### Number of layers and the minimum direct gap of SnSeS (P3m1)

The aim was to find the number of layers at which the minimum direct gap of SnSeS (P3m1) reached 1.253 eV, within 0.020 eV. Each run was an r2SCAN+rVV10 calculation in VASP 6.6.1. Before these calculations, all structures were relaxed with PBE+D3(BJ). Only 1, 2, 3 and 5 layers were available as settings for the runs.

The first run, at 1 layer, gave 1.676 eV. Because the first run had already used an extreme setting and its value was too high, the search could only move in one direction. The next run used 2 layers, which gave 1.497 eV. This moved toward the target without reaching it, so the search continued in the same direction to 5 layers, which gave 1.256 eV. The result matched the target of 1.253 eV within the tolerance, and no further runs were made.